Progress on matching a set band gap among crystals that contain zinc

Using r2SCAN-L in VASP 6.6.1, we searched among 11 crystals that contain zinc for one whose band gap is 1.12 eV, allowing a deviation of 0.10 eV, and calculated the candidates one by one. Previous calculations provide the mean nearest-neighbour distance for all candidates, which are summarised in the table that follows.

| candidate | structure | mean nearest-neighbour distance (Å) |
|---|---|---|
| ZnAlCdAgS4 | I-4 | 2.34 |
| MgZnO2 | P4/mmm | 2.12 |
| MgZnO2 | P-4m2 | 1.97 |
| CaZnO2 | P-4m2 | 2.08 |
| Zn3TeS2 | P3m1 | 2.38 |
| Y3Mg2Zn | P-3m1 | 3.17 |
| ZnBeO2 | I-42d | 1.74 |
| Sc2ZnO4 | R3m | 2.02 |
| ZnSnAsP | R3m | 2.47 |
| Zn2AlAgS4 | I-42m | 2.31 |
| MgScZn2 | Heusler | 2.83 |

Earlier results for crystals that contain zinc show that those with a larger mean nearest-neighbour distance mostly have a smaller band gap, and this was used to guide the choice of candidates.

We began with ZnBeO2 and obtained a band gap of 2.97 eV.

Since the value lay above the target, the next candidate was Zn3TeS2, which has a larger mean nearest-neighbour distance of 2.38 Å, and its calculation returned 0.58 eV.

The last two results, joined by a straight line, suggest a mean nearest-neighbour distance of about 2.24 Å. The nearest remaining candidate is Zn2AlAgS4 (2.31 Å), for which we found 2.17 eV.

With the value above the target, we moved to ZnAlCdAgS4, whose mean nearest-neighbour distance of 2.34 Å is larger, and found 1.86 eV.

No crystal matching the target of 1.12 eV was found. According to the rule that steered the search and the values computed so far, the wanted crystal would have a mean nearest-neighbour distance somewhere between 2.34 Å and 2.38 Å, and the untried candidates all lie outside this window. The result closest to it was Zn3TeS2's, at 0.58 eV, after four runs in all.